PBE calculations in VASP 6.6.1 are used to find the biaxial strain in the (0001) plane that gives C (P6_3/mmc) a band gap of 3.136 eV. A result within 0.020 eV counts as a match. The settings that can be computed are -2, -1, 0, +1 and +2 %.

The search starts at 0 %. The result there is 3.343 eV. The value is above the target. A second run at +2 % is needed to find the direction. It gives 3.497 eV.

A linear estimate from the last two runs puts the target near -2.7 %. The run is made at -2 %, the closest available setting. The result is 3.127 eV. This lies close enough to the target of 3.136 eV. The search stops after three runs.